We looked for the biaxial strain in the (001) plane that brings the mean nearest-neighbour distance of Cd4SeS3 (Pmm2) to 2.538 Å (tolerance 0.001 Å), calculating with Stillinger-Weber in LAMMPS 22 Jul 2025. Only -0.8, 0, +0.8 and +1.6 % can be used as settings for the runs.

Starting at +1.6 %, we obtain 2.555 Å. Because stretching a crystal usually moves its atoms apart, a result that is too high calls for a move towards +0.8 %. That run gives 2.546 Å. Linearly, the target should lie near +0.09 %. The closest setting available is 0 %, and it gives 2.538 Å. That meets the tolerance, and the search finishes after three runs.